Calculations with PET-OMat-S in UPET serve to locate the strain along [110] under uniaxial stress at which SnPb3Se4 (P4/mmm) reaches a density of 7.29 g/cm³, within 0.01 g/cm³. The available settings were limited to 0, +0.8, +1.6 and +2.4 %.

The first run, at +0.8 %, gives 7.38 g/cm³.

It is known that stretching a crystal usually lowers its density. With the current value too high, this points to +2.4 %, and the result there is 7.29 g/cm³.

With this value inside the tolerance, the search stops after two runs.